Which of 13 crystals that contain silicon gives a minimum direct gap of 1.1 eV? We accept results within 0.2 eV. Calculations use PW91 in VASP 6.6.1, one candidate at a time.

Earlier calculations give the mean nearest-neighbour distance of each candidate. The table below lists them.

| candidate | mean nearest-neighbour distance (Å) |
|---|---|
| Si3Ge (P3m1) | 2.39 |
| SiGe3 (R3m) | 2.45 |
| TiSiO4 (Cmmm) | 1.84 |
| TiSi3O8 (P2/m) | 1.81 |
| Si3Ge5 (P3m1) | 2.42 |
| SiGe3O8 (P2/m) | 1.86 |
| SiC (zinc blende) | 1.90 |
| Si3N4 (I-43d) | 1.76 |
| TiCd2SiO6 (Fm-3m) | 1.98 |
| Si7Ge (P-43m) | 2.38 |
| Mg2Si (antifluorite) | 2.75 |
| Si6GeSn (R3m) | 2.42 |
| ZrSiO4 (Cmmm) | 1.87 |

Earlier results for crystals that contain silicon show a trend. Those with a larger mean nearest-neighbour distance mostly have a smaller minimum direct gap. We use this to guide the choice. We start with Si3Ge5. The result is 0.3 eV. The value falls short. Si3Ge has a smaller mean nearest-neighbour distance, namely 2.39 Å. We calculate it and get 0.6 eV. This is too low. So we pick a crystal with a smaller mean nearest-neighbour distance: Si7Ge, at 2.38 Å. It gives 0.4 eV. The rule of thumb fails for Si7Ge. Its result moved away from the target, so the mean nearest-neighbour distance is not the whole story. Since the value is too low, we look for a smaller mean nearest-neighbour distance. TiCd2SiO6 has 1.98 Å. It gives 0.5 eV. Too low. We move to a smaller mean nearest-neighbour distance and try TiSiO4 (1.84 Å). The result is 1.1 eV. This is the crystal the search was after. It took five runs to find it.